Among 10 films with (111) faces, a crystal with a surface energy of 2.3 J/m² ± 0.1 J/m² is sought. Candidates are calculated one by one with MACE-MPA-0 in MACE 0.3.16. Values of the mean nearest-neighbour distance from earlier calculations are given for each candidate in the table below.

```
candidate,crystal structure,film,mean nearest-neighbour distance (Å)
TaIr3(111),Cu3Au type,4.5 Å,2.636
Cs2SnI6(111),Fm-3m,7.0 Å,3.194
LuGa3(111),Cu3Au type,12.0 Å,2.914
Cs2TeI6(111),Fm-3m,20.1 Å,3.255
Fe3Pt(111),Cu3Au type,4.3 Å,2.543
Al3Ni(111),Cu3Au type,8.9 Å,2.594
W(111),bcc,14.6 Å,2.684
Mo(111),bcc,6.3 Å,2.627
FeNi3(111),Cu3Au type,8.2 Å,2.446
Cs2SnCl6(111),Fm-3m,6.2 Å,2.739
```

Among films with (111) faces, a larger mean nearest-neighbour distance mostly goes with a lower surface energy, according to earlier results. The choice of the next candidate follows this trend. The first candidate is Al3Ni(111). Its surface energy comes out as 0.7 J/m². Below target, so the next choice is FeNi3(111), with a smaller mean nearest-neighbour distance of 2.446 Å. It yields 2.3 J/m². This meets the target within the tolerance, and the search among the crystals ends here.